Setting the biaxial strain in the (001) plane to reach a chosen strain normal to the plane in MnCo3 (P4/mmm)

We want to find the biaxial strain in the (001) plane at which the strain normal to the plane of MnCo3 (P4/mmm) reaches 2.80 %, within 0.30 %. We answer this with calculations using PBEsol in VASP 6.6.1. The runs are limited to -2, -1, +1 and +2 %.

The first run is at +1 %. It gives −1.20 %. The result was too low, so the setting had to change. From physics, a crystal that is stretched in a plane usually gets thinner across it. This points to −2 %, which gave 2.87 %. That is close enough to the target of 2.80 %. The search stops here.